# ScInN2 (P-6m2): strain along [0001] under uniaxial stress required for a given maximum zone-centre phonon frequency without LO shift

Calculations with PBEsol in VASP were used to find at which strain along [0001] under uniaxial stress the maximum zone-centre phonon frequency without LO shift of ScInN2 (P-6m2) came to 545.3 cm⁻¹, within 0.9 cm⁻¹. Only the settings 0, +1.2, +2.4 and +3.6 % were open to calculation.

A first calculation at 0 % yielded 539.3 cm⁻¹. The value from the first run was too low, and that run had already used a setting at the limit of the range. This left settings on one side only. The run with +2.4 % gave 551.6 cm⁻¹. A straight line through the last two runs reached the target at about +1.2 %. The nearest available setting, +1.2 %, gave 545.7 cm⁻¹. With this value inside the tolerance, the search was complete after three runs.